The question is at which pressure the density of MgAgSb (half-Heusler) reaches 6.408 g/cm³, within 0.020 g/cm³. It is answered by calculations with PBEsol in VASP. At settings other than 0, 1.5, 3 and 6 GPa, no runs could be done.

Starting at 0 GPa, one obtains 6.224 g/cm³.

The current result is too low, and pressure raises the density. This fixes the side on which the next setting is chosen. At 1.5 GPa the calculation gives 6.357 g/cm³.

The change was in the right direction but insufficient, so the setting is moved further to 3 GPa. This gives 6.481 g/cm³.

The target of 6.408 g/cm³ falls between the results for 1.5 GPa and 3 GPa, two adjacent settings, and outside the tolerance of both. The result for 1.5 GPa, 6.357 g/cm³, is the closer. Connecting the two results by a straight line gives about 2.1 GPa as the point where the target is reached.